We want the strain along [11-20] under uniaxial stress at which HfCo6Si3Ge3 (P-6m2) has a density of 8.716 g/cm³, to within 0.007 g/cm³. The runs below use PBEsol in GPAW. For this question, the choice is limited to -1.5, -0.75, 0, +0.75 and +1.5 %, since those are the only settings at which runs are possible.

At 0 %, the result is 8.680 g/cm³. At this point the result is too low. It is known that stretching a crystal usually lowers its density. Following that, the next run uses −0.75 %, and the value there is 8.717 g/cm³. That result is close enough to the target, and the search ends. Exactly 8.716 g/cm³ corresponds, by interpolation between the runs, to about −0.730 %.